The question here is the strain along [001] under uniaxial stress at which NaBr (rock salt) attains a volume per atom of 27.631 Å³, within 0.030 Å³, and it is answered by calculations with PBE in VASP. Runs could be performed at 0, +1, +2 and +3 % and at no other settings.

The search begins at 0 %, which gives 27.303 Å³.

The value so far was too low. Since stretching a crystal usually gives it more volume, the next run moved to +1 %, which gave 27.466 Å³.

A straight line through the last two runs reaches the target at about +2.0 %. The nearest available setting is +2 %, which gives 27.633 Å³.

That result is within the tolerance, and no further runs were needed.